# Adjusting biaxial strain in the (001) plane to reach a chosen strain normal to the plane in Zr2TaCo2Si3 (Cmc2_1)

Aim: find the biaxial strain in the (001) plane at which the strain normal to the plane of Zr2TaCo2Si3 (Cmc2_1) reaches -1.0 %, within 0.1 %. Calculations with PBEsol in the unnamed code answer this. Runs are possible only at -1.6, -0.8, +0.8 and +1.6 %.

The search starts at +0.8 %. The result is -0.5 %.

The value so far is too high. Since a crystal that is stretched in a plane usually gets thinner across it, the next setting is +1.6 %. It gives -1.0 %. This is close enough. The search stops.